We sought, among 8 crystals of space group Cm that contain nitrogen, a crystal with a band gap of 0.78 eV, within 0.10 eV. The band gap was calculated for one candidate at a time with r2SCAN+D3(BJ) in VASP 6.6.1. All calculations used structures that had been relaxed beforehand with PBEsol. The table below lists the candidates together with their mean atomic mass, which is known in advance.

```
candidate	mean atomic mass (u)
SiGeN2O	29
CdGe2SnN4	54
Ga2In4As3N3	72
La3Al3N2O6	44
ZnGe2SnN4	48
GaInN2	53
GaAlN2	31
Al2GaP2N	33
```

The choice of the next candidate draws on earlier results for crystals of space group Cm that contain nitrogen, in which a higher mean atomic mass was mostly accompanied by a smaller band gap. For SiGeN2O, taken first, the result is 4.10 eV. As the result exceeds the target, we turned to CdGe2SnN4, whose mean atomic mass is higher (54 u). The calculated value is 0.47 eV. The last two results, connected by a straight line, point to a mean atomic mass of around 52 u. Of those remaining, GaInN2 lies nearest at 53 u and yields 0.84 eV. This crystal meets the requirement, and no further candidates were examined.